The pressure at which Li2MoGeO6 (R-3) has a lattice parameter a of 4.972 Å (tolerance 0.004 Å) is determined from a series of PET-OMAD-S calculations with UPET. Calculations are available only at 0, 2, 4, 6 and 8 GPa.

Starting at 8 GPa, the value obtained is 4.928 Å.

The result is too low. The next setting, 4 GPa, was taken on the side indicated by the fact that pressure usually shortens the lattice parameters. It gave 4.971 Å.

This satisfies the tolerance for the target value 4.972 Å, and the search ends after two runs.